**Tuning the electron affinity of MoS2 (P6_3/mmc) through the number of layers**

The aim is to find the number of layers at which the electron affinity of MoS2 (P6_3/mmc) reaches 3.94 eV within 0.02 eV. Each run uses HSE06@PBE in GPAW 26.7.0. Before these calculations, the structures were relaxed with PBE+D3(BJ). Only the settings 1, 2, 3 and 5 layers are available for calculation.

Starting at 1 layer, the result is 3.67 eV.

At the starting setting, which lies at one end of the range, the value came out too low. All remaining candidates lie on one side of this setting. Of these, 2 layers was run next. Its result is 3.85 eV.

The last step moved toward the target without reaching it. Going further, the run at 5 layers gives 4.02 eV.

The runs at 2 layers and 5 layers lie on either side of the target. The next run, at 3 layers, gives 3.94 eV.

This result matches the target of 3.94 eV within the tolerance. The search ends here, after four runs.